### Setting the biaxial strain in the (001) plane to hit a target minimum direct gap for BaMoO4 (I4_1/a)

I looked for the biaxial strain in the (001) plane at which BaMoO4 (I4_1/a) has a minimum direct gap of 5.086 eV, within 0.007 eV. The runs used TASK in GPAW 26.7.0. The structures were relaxed first, with HSE06. These calculations used them as they were. Keep in mind that the settings are limited to -3, -1.5, 0 and +1.5 %.

At +1.5 %, the result was 5.026 eV.

The first run used a setting at one end of the range, and its value was too low. So only settings on one side are left. Next I tried -1.5 %. It gives 5.072 eV.

A straight line through the last two runs reaches the target at about -2.4 %. The nearest available setting is -3 %. It gave 5.108 eV.

-3 % and -1.5 % are neighbours among the settings. The target of 5.086 eV lies between their results, but neither is within the tolerance. The closest is -1.5 %, with 5.072 eV. A straight line between the two reaches the target at about -2.1 %.